Screening crystals that contain selenium by mean nearest-neighbour distance

Problem: which of 10 crystals that contain selenium has a mean nearest-neighbour distance of 2.757 Å, within 0.010 Å? The mean nearest-neighbour distance is calculated with r2SCAN in VASP, one candidate at a time. The candidates, with their known mean atomic mass:

```
candidate    structure  mean atomic mass (u)
Mg2ZnSe2S       Cmc2_1                  50.7
Mg3TeSeS          P3m1                  51.9
ZnCdSeS             Pm                  72.2
MgZn3SeS3           Pm                  49.4
Mn4Hg2TeSe5       P3m1                  95.3
KScPb2Se6         Amm2                  97.2
GaCu2AgSe4       I-42m                  77.6
Cd4Se3S          P-43m                  89.8
Zn2Cd4Se3S3       P3m1                  76.1
Sr4SeS3          Pm-3m                  65.7
```

In earlier results for crystals that contain selenium, the mean atomic mass and the mean nearest-neighbour distance mostly rise together: a higher mean atomic mass, a larger mean nearest-neighbour distance. This trend guides the search among the candidates.

First candidate: MgZn3SeS3, with 2.366 Å. The last result is too low, so the next candidate has a higher mean atomic mass: GaCu2AgSe4, with 77.6 u. It gives 2.415 Å. To raise the result, Mn4Hg2TeSe5 is taken next, with a higher mean atomic mass of 95.3 u. It gives 2.603 Å. The value is below the target. The next candidate, KScPb2Se6, has a higher mean atomic mass of 97.2 u and yields 2.759 Å. This is the crystal that was looked for. The search took four runs.